The aim is to find the biaxial strain in the (110) plane that brings the mean nearest-neighbour distance of LaGdAg4Sn4 (P4mm) to 2.837 Å, to within 0.002 Å. Each run is a calculation with PBEsol in VASP 6.6.1. Calculations are available only at -1, 0, +1 and +2 %.

The search begins at +1 %, which gives 2.829 Å. The value found up to this point is too low. Stretching a crystal usually moves its atoms apart, so the search moves to +2 %, where the result is 2.838 Å. Since the value is now within the tolerance, no further runs are needed. The search took two runs in all.